## Finding a crystal with a chosen Drude plasma energy among crystals of space group P4/mmm

The task is to find a crystal with a Drude plasma energy of 5.82 eV among 8 crystals of space group P4/mmm. A result within 0.07 eV counts. We run r2SCAN in the unnamed code, one candidate at a time. We already know the volume per atom of every candidate from earlier calculations. Here they are.

```
candidate,volume per atom (Å³)
TaPt,16.1
Al3Cu2Rh,13.0
Al3Ni2Rh,12.3
AuPd,16.3
TaRh,15.6
TaIr,15.8
Al3RhIr2,13.3
Al3RhRu2,13.2
```

For crystals of space group P4/mmm, past results show a trend. When the volume per atom is larger, the Drude plasma energy is mostly higher as well. We let this guide the search.

The first candidate is TaIr. Its Drude plasma energy comes out at 7.61 eV. Since the value exceeds the target, the next candidate should have a smaller volume per atom. This is Al3Cu2Rh, at 13.0 Å³, which yields 5.88 eV. We have found the crystal we were looking for. The search is over.